What thickness of a film with (100) faces gives TiAg (P4/nmm) the wanted density of states near the Fermi level

For TiAg (P4/nmm) I look for the thickness of a film with (100) faces that brings the density of states near the Fermi level to 1.359 states/eV per atom, give or take 0.030 states/eV per atom, using PBE in CP2K 2026.2. Structure relaxation was done earlier, with LDA. Runs are possible at 4.3, 5.7, 7.1 and 8.5 Å only, so I have to work with those points.

I start at 5.7 Å, which gives 1.076 states/eV per atom. That is too low, and one run does not tell me which way to move, so I try 8.5 Å next. It gives 0.816 states/eV per atom. Wrong direction. Next run at 4.3 Å, on the other side: 1.339 states/eV per atom. That is inside the tolerance, and I need no further runs.